### Controlling the volume per atom of YH2F (P4/mmm) with the pressure

The task is to find the pressure that gives YH2F (P4/mmm) a volume per atom of 19.099 Å³ within 0.100 Å³. Each run is a vdW-DF-C09 calculation in SIESTA 5.4.2. Runs are restricted to the following settings: 0, 1.5, 3 and 6 GPa.

A first calculation at 0 GPa returns 19.316 Å³. So far the value is too high. The next setting follows from the fact that pressure lowers the volume per atom, which points to 3 GPa. Its result is 18.210 Å³. Since the results at 0 GPa and 3 GPa bracket the target, I ran 1.5 GPa next, which lies between them. It gives 18.712 Å³. The target of 19.099 Å³ lies between the results for the neighbouring settings 0 GPa and 1.5 GPa, but neither is within the tolerance. The closer one is 0 GPa, at 19.316 Å³. A straight line between the two results reaches the target at about 0.5 GPa.

For reference, this is the full list of runs, in the sequence they were carried out:

| pressure (GPa) | volume per atom (Å³) |
|---|---|
| 0 | 19.316 |
| 3 | 18.210 |
| 1.5 | 18.712 |